This section searches 11 crystals that contain sodium for a formation energy of -0.55 eV/atom ± 0.05 eV/atom. Calculations use PBE in VASP 6.6.1, one candidate at a time.

The candidates and their known mean atomic mass:

| candidate | mean atomic mass (u) |
|---|---|
| NaCaIn3P4 (P-43m) | 59 |
| Na4Tl3Cu (P-4m2) | 96 |
| NaScBi2P2 (Pm) | 91 |
| Na4MnTe2Cl2 (I4/mmm) | 53 |
| NaCaAsO4 (Pnma) | 29 |
| NaH6SO6F (R3) | 12 |
| NaLaTi2S6 (Amm2) | 45 |
| Na2BiH2I (Pm) | 64 |
| NaScAg2AsP (P321) | 65 |
| NaZr2CoCl11 (C2/m) | 44 |
| Na6ZnSn2 (C2/m) | 49 |

For crystals that contain sodium, earlier results indicate that the formation energy is mostly higher where the mean atomic mass is higher. Candidates are selected accordingly.

1. First calculated: NaZr2CoCl11, with a formation energy of -1.48 eV/atom.
2. This is too low, so a crystal with a higher mean atomic mass is next: NaScBi2P2, with 91 u. It gives -0.36 eV/atom.
3. Above target. A candidate with a lower mean atomic mass is taken: NaScAg2AsP, mean atomic mass = 65 u, giving -0.54 eV/atom.

The crystal sought has been found, after three runs.